Which of 16 crystals of space group Pmn2_1 has a shear modulus of 13.9 GPa within 3.0 GPa? Candidates calculated in turn with PET-MAD-S 1.6 using UPET. Candidates with their volume per atom, as calculated before:

\begin{tabular}{lr}
\hline
candidate & volume per atom (Å³) \\
\hline
CuAg2Sn & 17.255 \\
TaPtSi2 & 15.843 \\
ZrIrSi2 & 15.379 \\
AlCd2AgS4 & 23.275 \\
Ca2Cl3F & 21.386 \\
RuWCN & 10.369 \\
Ag3PSe4 & 24.317 \\
CuAgSb2S4 & 22.424 \\
ZnAlPd4 & 14.307 \\
ZrTiSi2 & 16.267 \\
Nb4CN3 & 10.863 \\
Li3BiO4 & 11.905 \\
GaPd2Sb & 17.928 \\
IrSbS & 19.500 \\
IrAsS & 16.964 \\
IrBiS & 20.615 \\
\hline
\end{tabular}

Earlier results for crystals of space group Pmn2_1 show that a larger volume per atom mostly goes with a lower shear modulus. This guides the choice of candidates here.

First candidate: Li3BiO4. Shear modulus: 31.1 GPa. Too high, so the search moves to a larger volume per atom. ZnAlPd4, with 14.307 Å³, gives 56.0 GPa. Against the heuristic: ZnAlPd4 is further from the target. Volume per atom is not all that counts. Continuing. With the result too high, IrSbS is calculated next, as its volume per atom of 19.500 Å³ is larger. The value obtained is 78.8 GPa. Away from the target with IrSbS, contrary to what volume per atom suggested. Continuing the search. Since the value is too high, the search moves to a larger volume per atom: Ag3PSe4 (24.317 Å³), giving 13.1 GPa. Accepted as the crystal looked for. Total: four runs.